# Search for a mean nearest-neighbour distance target among crystals of space group R3 that contain arsenic

Target: mean nearest-neighbour distance = 2.46 Å ± 0.01 Å. Candidates: 12 crystals of space group R3 that contain arsenic. Method: GFN1-xTB in tblite, one candidate per run. The following table gives the known mean atomic mass of all candidates.

| candidate | mean atomic mass (u) |
|---|---|
| In7As6P | 91.73 |
| AlGa7As6N2 | 62.04 |
| In6AsP5 | 76.56 |
| AlGa7Sb2As6 | 75.51 |
| AlGa7As6P2 | 64.16 |
| In8AsP7 | 75.64 |
| Ga5InAs6 | 76.08 |
| Al5InAsP5 | 39.96 |
| Al6AsP5 | 32.64 |
| Al8AsP7 | 31.72 |
| AlGa5As4P2 | 61.44 |
| Al7As6P | 47.81 |

In earlier results for crystals of space group R3 that contain arsenic, the mean nearest-neighbour distance mostly rises with the mean atomic mass: a higher mean atomic mass goes with a larger mean nearest-neighbour distance. The candidates are chosen accordingly. Calculation begins with Ga5InAs6, which gives 2.49 Å. Too high. Next: AlGa7Sb2As6, with a lower mean atomic mass (75.51 u). Result: 2.48 Å. The value is above the target, which calls for a lower mean atomic mass. AlGa7As6P2, at 64.16 u, gives 2.42 Å. The search ends without a result. From the results so far and the rule that guided the search, the wanted crystal should have a mean atomic mass between 64.16 u and 75.51 u. No untried candidate lies in this range. The closest result is that of AlGa7Sb2As6, 2.48 Å.